We want to find the strain along a shortest lattice vector under uniaxial stress at which WSeS (single layer) has a minimum direct gap of 2.155 eV, give or take 0.010 eV. To find it, we run GLLB-SC calculations in GPAW 26.7.0. All calculations start from crystal structures relaxed with r2SCAN. The available settings are limited to 0, +1, +2 and +4 %.

We start at 0 % and get 2.223 eV.
The value from the first run, made at one end of the range of settings, is too high. The remaining candidates all lie on one side of it. Taking +2 % next, we get 2.086 eV.
A straight line through the last two runs reaches the target at about +1.0 %. The nearest setting available is +1 %, which gives 2.155 eV.
This is close enough to the target, and no further runs are needed.